This section identifies a crystal among 13 crystals that contain gold whose effective electron mass equals 0.396 mₑ within 0.050 mₑ. Each candidate is calculated in turn with PBEsol in GPAW.

Earlier calculations give the following values of band gap for the candidates.

| candidate | band gap (eV) |
|---|---|
| Au3PS4 (Pmn2_1) | 0.8 |
| Tl4Au6S5 (P31m) | 0.7 |
| AuBiP2O7 (C2) | 3.2 |
| K4AgAuP2 (Cm) | 1.0 |
| K4Au6S5 (P31m) | 2.0 |
| AuSbO2 (P3m1) | 1.4 |
| AuAsP2O7 (C2) | 2.0 |
| AuAsP2Se7 (C2) | 0.4 |
| Hf2CoAuSn2 (R3m) | 0.8 |
| AuSbP2O7 (C2) | 1.9 |
| KNa4AuSb2 (R-3m) | 0.4 |
| ScAuO2 (P6_3/mmc) | 1.7 |
| InAuS3 (Cc) | 1.2 |

We select candidates using earlier results for crystals that contain gold, in which a larger band gap mostly accompanies a larger effective electron mass. The first candidate is InAuS3, whose effective electron mass comes out at 0.706 mₑ. The value exceeds the target. We therefore choose Tl4Au6S5, whose band gap is smaller at 0.7 eV, and obtain 0.275 mₑ. A larger band gap should raise the result, so we calculate Au3PS4, with 0.8 eV, and find 0.435 mₑ. With this result inside the tolerance, the search identifies this crystal and concludes after three runs.